For AgBr (rock salt), the pressure is adjusted until the calculated change in volume per atom lies within 0.40 % of -8.60 %. All runs use PET-OMAD-S in UPET. Only the settings 2, 4, 6 and 8 GPa can be computed.

The search begins at 4 GPa, where the value obtained is -6.42 %.
The value is above the target. To find which way the setting must move, a second run is made at 6 GPa, which gives -8.82 %.
With this result the target of -8.60 % is reached within the tolerance, and the search stops.
Linear interpolation between the runs places the exact value of -8.60 % at about 5.82 GPa.